# Finding the thickness of a film with (001) faces that gives NiSi (Pnma) a target mean nearest-neighbour distance

For NiSi (Pnma), we search for the thickness of a film with (001) faces that gives a mean nearest-neighbour distance of 2.2511 Å within 0.0020 Å, using PBEsol in VASP. The data set contains runs at 5.5, 8.3, 11 and 13.8 Å only.

The first run, at 5.5 Å, gives 2.2242 Å. The search opens at the extreme setting, and the result falls short of the target. Settings on one side are all that is left, and the next run, at 11 Å, yields 2.2589 Å.

Since the results at 5.5 Å and 11 Å bracket the target, we run at 8.3 Å, which lies in between, and obtain 2.2515 Å. The target, 2.2511 Å, is reached within the tolerance, and the search stops.